At which pressure does the Drude plasma energy of CaCuO2 (P4/mmm) reach 4.661 eV, within 0.010 eV? Calculations with r2SCAN in the unnamed plane-wave code answer this question. At present, runs can be set up at 0, 5, 10 and 20 GPa only.

The first run, at 0 GPa, gives 4.356 eV. Because the opening run already used the outermost setting and came out too low, the search could move in one direction only. The next run used 5 GPa, with the result 4.445 eV. The last two runs, joined by a straight line, point to about 17.1 GPa. Taking the nearest setting, 20 GPa, gives 4.656 eV. The target of 4.661 eV is met within the tolerance, and no further runs are needed.